## Searching films with (11-20) faces for a wanted ionisation energy

Which of 13 films with (11-20) faces has an ionisation energy of 5.04 eV, within 0.04 eV? We calculate the ionisation energy for one candidate at a time. Each run uses PW91 in GPAW 26.7.0. These calculations start from structures relaxed with PBEsol.

The band gap of each candidate was calculated earlier. The next table gives these values.

```
candidate	crystal structure	film	band gap (eV)
BeO(11-20)	wurtzite	5.4 Å	5.8
ZnHgSeS(11-20)	P3m1	6.0 Å	1.6
GaAlAs2(11-20)	R3m	6.0 Å	0.3
GeTe(11-20)	R3m	10.4 Å	0.5
AlGaInSb3(11-20)	P3m1	8.9 Å	0.7
In3AsP2(11-20)	P3m1	10.5 Å	1.0
InCuO2(11-20)	R3m	3.4 Å	0.9
Li2HCl(11-20)	R-3m	8.3 Å	3.6
GaInAsP(11-20)	P3m1	6.1 Å	1.0
MgZnNF(11-20)	P-6m2	3.5 Å	2.5
Ga2InAs2P(11-20)	P3m1	4.0 Å	1.7
Ga2PN(11-20)	P3m1	3.5 Å	2.3
ZnCdHgSe3(11-20)	P3m1	8.4 Å	1.2
```

The choice is guided by earlier results for films with (11-20) faces. In those, the band gap and the ionisation energy mostly increase together. A larger band gap therefore points to a higher ionisation energy. We start with GeTe(11-20). The result is 4.73 eV. The last result is too low. We therefore try ZnCdHgSe3(11-20), whose band gap of 1.2 eV is larger. This gives 5.61 eV. By a straight line through the last two results, we need a band gap of about 0.7 eV. AlGaInSb3(11-20) has 0.7 eV, the nearest value left. Its result is 4.71 eV. A straight line through the last two results puts the target at a band gap of about 0.9 eV. Of the remaining candidates, InCuO2(11-20) comes nearest, with 0.9 eV. It gives 5.03 eV. This crystal meets the tolerance. The search ends after four runs.